To locate the isotropic strain giving a width of the top valence band of 3.07 eV (within 0.02 eV) for SiGe (wurtzite), a series of r2SCAN calculations was run in the unnamed plane-wave code. The grid of settings comprised -2.87, 0, +3.92, +4.3, +4.7 and +5.25 % only.

The first run, at 0 %, gave 3.59 eV. The value was too high. To establish which way to proceed, a second run was carried out at +4.7 %, with the result 3.04 eV. The straight line through the previous two runs crossed the target at about +4.44 %. At +4.3 %, the setting nearest to this, the value was 3.08 eV. This agreed with the target of 3.07 eV within the tolerance, and no more runs were needed after three runs.

In the order of execution, the runs described in this section were as follows.

| strain (%) | top valence band width (eV) |
|---|---|
| 0 | 3.59 |
| 4.7 | 3.04 |
| 4.3 | 3.08 |